What we set out to find was the strain along [11-20] under uniaxial stress that brought the volume per atom of HfTaSi2 (R-3m) to 17.53 Å³ within 0.01 Å³, using PBEsol calculations in VASP 6.6.1. Only the settings -2, -1, 0, +1 and +2 % are admissible for the calculations.

The first run, at −1 %, gave 17.49 Å³.

At this point the value was too low. We knew that stretching a crystal usually gives it more volume, so we moved to 0 %, which gave 17.53 Å³. That landed within the tolerance, which ended the search.